Which of 11 crystals of space group P-43m has a band gap of 0.41 eV, within 0.04 eV? This is answered by calculating the band gap of one candidate at a time, with SCAN in GPAW 26.7.0. The calculations use structures that had first been relaxed with PBEsol.

The search uses the mean atomic mass of each candidate, already known and given in this table.

```
candidate,mean atomic mass (u)
Zn4TeSe3,78
Ga4AsP3,56
Cu4I3Cl,84
AlB3P4,23
GaAl3N4,26
Al3GaSb4,80
AlGa3Sb4,90
Al3BP4,27
Cd4SeS3,78
Cu4ICl3,61
Ga4SbP3,62
```

Among crystals of space group P-43m, earlier results suggest that the band gap mostly falls as the mean atomic mass rises. The search uses this to choose the next candidate.

The search starts with Cu4ICl3, whose band gap turns out to be 1.02 eV. To bring the result down, the search picks a crystal with a higher mean atomic mass: Zn4TeSe3 (78 u). It gives 1.53 eV. Contrary to the rule of thumb, Zn4TeSe3 moved the result away from the target. The mean atomic mass alone does not decide the outcome, and the search goes on. To bring the result down, the search picks a crystal with a higher mean atomic mass: AlGa3Sb4 (90 u). It gives 0.38 eV. It matches the target of 0.41 eV, so the search ends here.